# Identification of a crystal with a specified maximum zone-centre phonon frequency without LO shift among crystals of space group P6_3/mmc

From a set of 15 crystals of space group P6_3/mmc, a crystal with a maximum zone-centre phonon frequency without LO shift of 694 cm⁻¹, within 20 cm⁻¹, is to be found by successive PET-OMAD-S calculations with UPET 0.3.1. The following table lists the candidates together with their volume per atom, taken from earlier calculations.

```
candidate  volume per atom (Å³)
LiGaAs                     16.8
Sn                         34.8
Sc2In                      22.3
V4InC3                     10.8
LiGaSb                     20.2
Ag3Pt                      16.1
NbMoN2                     10.2
LiO                         8.0
BaAuSb                     30.1
CuScO2                     12.5
LiNbS2                     15.4
Mg2CdPt                    19.2
WN                         10.0
Nb2BAs                     14.6
TiBeSi                     12.3
```

Among crystals of space group P6_3/mmc, a lower maximum zone-centre phonon frequency without LO shift has mostly been found together with a larger volume per atom in earlier work. The selection is guided accordingly.

Calculation of the first candidate, LiO, gives 815 cm⁻¹. Since this result is too high, a crystal with a larger volume per atom is selected next: TiBeSi, with 12.3 Å³, which gives 688 cm⁻¹. With this value, the target of 694 cm⁻¹ is reached, and this crystal was taken as the answer after two runs.